**The strain normal to the plane of Zr7C3N4 (C2/m) as a function of biaxial strain in the (001) plane: work so far**

The question for Zr7C3N4 (C2/m) is at which biaxial strain in the (001) plane its strain normal to the plane reaches 0.44 %, within 0.10 %. We answer it with MACE-MPA-0 calculations in MACE 0.3.16. Only the settings -1.6, -0.8, +0.8 and +1.6 % are available for runs.

At +0.8 %, the starting point, the result is −0.47 %.

Our current value was too low. Physics helps here: a crystal that is stretched in a plane usually gets thinner across it. That fixes the side of the next setting, −0.8 %, and the run there gave 0.49 %.

That result falls inside the tolerance, and the search ends after two runs.

An interpolation between the runs puts the exact value of 0.44 % at about −0.717 %.